The density of TaNbC2 (P-6) should come to 10.33 g/cm³, within 0.02 g/cm³. I searched for the biaxial strain in the (10-10) plane that does this, using PET-OMAD-S in UPET. The calculations can only be done at -3, -2, -1 and 0 %, so those are the values to pick from.

At −1 %, the result was 10.43 g/cm³. The value is too high. From physics, stretching a crystal usually lowers its density. So the next run uses 0 %. The result is 10.32 g/cm³. This lies within the tolerance of the target. The search took two runs. Interpolating between runs, exactly 10.33 g/cm³ would be reached at about −0.09 %.